### Selecting among crystals of space group P312 by density

Among 8 crystals of space group P312, one with a density of 5.044 g/cm³, within 0.090 g/cm³, is sought. Calculations use PBE+D3(BJ) in VASP 6.6.1, one candidate per run.

Known mean atomic mass for all candidates is listed below.

| candidate | mean atomic mass (u) |
|---|---|
| GePbI6 | 130 |
| ZrHfTaSe6 | 103 |
| TaVSnS6 | 60 |
| ZrHfCl6 | 60 |
| SiPbCl6 | 56 |
| GePbBr6 | 95 |
| BiSbI6 | 137 |
| GePbCl6 | 62 |

The choice is guided by earlier results for crystals of space group P312: where the mean atomic mass is higher, the density is mostly higher as well.

Candidate one, SiPbCl6, yields 3.142 g/cm³. The result is below target. Next is ZrHfTaSe6, with a higher mean atomic mass of 103 u, giving 7.438 g/cm³. The value is too high. TaVSnS6, whose mean atomic mass is lower at 60 u, gives 5.059 g/cm³. The target is met within the tolerance, and this crystal ends the search.